**A crystal with a chosen Debye temperature, picked from crystals that contain aluminium**

Target: a Debye temperature of 265.24 K, within 20.00 K. Candidates: 13 crystals that contain aluminium. Each is calculated in turn with PBEsol in the unnamed plane-wave code.

Known mean nearest-neighbour distance, taken from earlier calculations, per candidate:

```json
[
  {"candidate": "TiAlRuW", "structure": "F-43m", "mean nearest-neighbour distance (Å)": 2.68},
  {"candidate": "Al3Cu", "structure": "P4/mmm", "mean nearest-neighbour distance (Å)": 2.64},
  {"candidate": "LaAl", "structure": "CsCl type", "mean nearest-neighbour distance (Å)": 3.25},
  {"candidate": "AlN", "structure": "NiAs type", "mean nearest-neighbour distance (Å)": 2.04},
  {"candidate": "AlAgS2", "structure": "P3m1", "mean nearest-neighbour distance (Å)": 2.40},
  {"candidate": "Ti2AlO5", "structure": "Cmcm", "mean nearest-neighbour distance (Å)": 1.89},
  {"candidate": "Al2Ga2Sb2PN", "structure": "P2", "mean nearest-neighbour distance (Å)": 2.21},
  {"candidate": "Al2BSb2As", "structure": "Cm", "mean nearest-neighbour distance (Å)": 2.29},
  {"candidate": "AlGa5N6", "structure": "R3", "mean nearest-neighbour distance (Å)": 1.92},
  {"candidate": "ZrTaAl2", "structure": "P4/mmm", "mean nearest-neighbour distance (Å)": 2.87},
  {"candidate": "Al3Ga5As4P4", "structure": "Cm", "mean nearest-neighbour distance (Å)": 2.38},
  {"candidate": "AlGaSbP", "structure": "P3m1", "mean nearest-neighbour distance (Å)": 2.44},
  {"candidate": "Al2Ga4As3P3", "structure": "P3m1", "mean nearest-neighbour distance (Å)": 2.39}
]
```

For crystals that contain aluminium, earlier results indicate that the Debye temperature is mostly lower where the mean nearest-neighbour distance is larger. The search uses this to decide which candidate to try.

1. The first candidate is TiAlRuW. Its Debye temperature is 343.19 K.
2. The result is above the target. ZrTaAl2 has a larger mean nearest-neighbour distance (2.87 Å) and is tried next. It gives 370.63 K.
3. The result for ZrTaAl2 moved away from the target, against the rule of thumb. So the mean nearest-neighbour distance is not all that counts. The search goes on. With the value too high, a candidate with a larger mean nearest-neighbour distance follows. LaAl, whose mean nearest-neighbour distance is 3.25 Å, gives 277.39 K.

This crystal meets the target. Done.